## Reaching a target mean nearest-neighbour distance for CdHgPCl (Pmm2) by varying the biaxial strain in the (010) plane

The aim here is to find the biaxial strain in the (010) plane at which CdHgPCl (Pmm2) has a mean nearest-neighbour distance of 2.537 Å, to within 0.001 Å, using PBE in VASP 6.6.1. The choice is restricted to the settings -2.4, -1.2, 0, +1.2 and +2.4 %, since runs are possible at these values only.

Our first run is at +2.4 % and gives 2.546 Å.

It is well established that stretching a crystal usually moves its atoms apart. With the current value too high, the sensible next choice is +1.2 %, and it yields 2.542 Å.

From a linear estimate based on the last two runs, the target lies at about −0.3 %. Running at 0 %, the nearest available setting, yields 2.538 Å.

Since this lies within the tolerance, no further runs are needed.